# Sifting through crystals of space group I4/mmm in pursuit of a given elastic constant C44

We look for a crystal with an elastic constant C44 of 77 GPa, within 3 GPa, among 14 crystals of space group I4/mmm, calculating one candidate after another with SevenNet-0 in SevenNet 0.13.0. For each candidate, the volume per atom has already been calculated. Those values are as follows.

\begin{tabular}{lr}
\hline
candidate & volume per atom (Å³) \\
\hline
Zr2HfN3 & 12.098 \\
Sr4Bi2O & 32.198 \\
Hf2TiP2O & 16.048 \\
Nd2CuS4 & 21.277 \\
Ti3Cu2 & 15.122 \\
CoCu8 & 11.732 \\
TiAu8 & 17.802 \\
CoNi2Pd & 12.134 \\
MnNi2Pd & 12.852 \\
Ag5Hg4 & 20.440 \\
HfTi2N3 & 10.441 \\
Co2IrSi6 & 13.828 \\
Ca2Eu2As2O & 24.043 \\
Au & 18.385 \\
\hline
\end{tabular}

For crystals of space group I4/mmm, past results indicate that the volume per atom and the elastic constant C44 tend to move in opposite directions. A larger volume per atom therefore points to a lower elastic constant C44, which informs the next choice. Beginning with Ca2Eu2As2O, we obtain an elastic constant C44 of 14 GPa. Too low, so we turn to a smaller volume per atom, choosing CoCu8 (11.732 Å³), which gives 48 GPa. Since the value is below the target, a crystal with a smaller volume per atom comes next. HfTi2N3, whose volume per atom is 10.441 Å³, yields 80 GPa. This is the crystal being sought, so the search ends here.